Finding the biaxial strain in the (0001) plane that gives NbSe2 (P6_3/mmc) a chosen mean nearest-neighbour distance

At what biaxial strain in the (0001) plane does the mean nearest-neighbour distance of NbSe2 (P6_3/mmc) come to 2.593 Å, within 0.001 Å? Calculations with r2SCAN+D3(BJ) in VASP 6.6.1 answer this. The available settings are limited to -1, -0.5, 0, +0.5 and +1 %.

At 0 %, the first calculation yields 2.596 Å. Our current value is too high, and stretching a crystal usually moves its atoms apart. The search therefore moves to -1 %, which gives 2.589 Å. Drawing a straight line through the last two results, we expect the target near -0.43 %. We take the closest available setting, -0.5 %, and get 2.592 Å. This lies within the tolerance around the target of 2.593 Å, and the search stops after three runs.

Here is a summary of all the runs above, kept in the order in which they were carried out.

| strain (%) | mean nearest-neighbour distance (Å) |
|---|---|
| 0 | 2.596 |
| -1 | 2.589 |
| -0.5 | 2.592 |